The goal is a crystal with a band gap of 2.161 eV, within 0.080 eV, from a pool of 8 crystals that contain gallium. Calculations with PBEsol+D3(BJ), run in GPAW 26.7.0, check the candidates one by one. Before these calculations, the crystal structures were relaxed with r2SCAN.

The mean atomic masses of all candidates are known from the start:

| candidate | mean atomic mass (u) |
|---|---|
| Mg2GaAgS4 (Pmn2_1) | 44.3 |
| GaIn5Sb5As (Cm) | 110.6 |
| Ga3SbAs2 (Cm) | 80.1 |
| GaInS3 (R3c) | 56.1 |
| Al2GaBiAs2 (P3m1) | 80.4 |
| Ga2O3 (P6_3/mmc) | 37.5 |
| Zn2GaAgSe4 (I-42m) | 78.0 |
| Mg2AlGaAu4 (P-3m1) | 116.6 |

Earlier results for crystals that contain gallium show that those with a higher mean atomic mass mostly have a smaller band gap. This guides the choice of the next candidate.

Calculated first, Al2GaBiAs2 yields a band gap of 0.000 eV. The result lies below the target. We move to a crystal with a lower mean atomic mass, Ga2O3 (37.5 u), and get 2.115 eV. The value lies within the tolerance, which makes this crystal the answer to the search.